### Which pressure gives ZrN (rock salt) the wanted electron mean free path at 300 K

We searched for the pressure that gave ZrN (rock salt) an electron mean free path at 300 K of 6.30 nm, within 0.04 nm. The calculations used PBEsol in the unnamed code. We could run the calculations at 0, 2.5, 5, 7.5 and 10 GPa and at no other settings.

The first run was at 0 GPa. It gave 6.09 nm. The first run sat at the edge of the available settings, and its value came out too low. That left one side to search. 2.5 GPa came next and gave 6.31 nm. That fell within the tolerance. No further run was needed. By interpolation, exactly 6.30 nm corresponded to about 2.39 GPa.